**Screening films that contain selenium by ionisation energy**

An ionisation energy of 4.43 eV, within 0.04 eV, is wanted from one of 9 films that contain selenium. Calculations with PBEsol in CP2K test the candidates one after another. Before these calculations, each structure was relaxed with PBE.

The table below shows the band gap of each candidate, as found in earlier calculations.

| candidate | crystal structure | film | band gap (eV) |
|---|---|---|---|
| LaCuSeO(100) | P4/nmm | 4.1 Å | 1.163 |
| MgZnSe2(11-20) | P3m1 | 6.2 Å | 2.371 |
| Na3PSe4(100) | P-42_1c | 11.1 Å | 1.406 |
| SrSnSe2(11-20) | R-3m | 4.4 Å | 2.020 |
| Sc2GeTe3Se(010) | Imm2 | 8.8 Å | 0.458 |
| TeSe(100) | C2 | 22.0 Å | 0.586 |
| SnSe(001) | rock salt | 9.1 Å | 0.306 |
| Cd6Te5Se(10-10) | P31m | 13.9 Å | 1.155 |
| Cs2Se3(100) | Cmc2_1 | 4.1 Å | 1.400 |

Earlier results for films that contain selenium link the two properties: a larger band gap usually means a higher ionisation energy. We use this to choose.

Starting with LaCuSeO(100), we obtain 4.07 eV. This lies below the target. We move to a larger band gap and pick Na3PSe4(100) (1.406 eV). It gives 5.41 eV. The result exceeds the target, so a smaller band gap is needed. Cs2Se3(100) has 1.400 eV and gives 4.42 eV. The target was 4.43 eV, and this crystal meets it. We stop after three runs.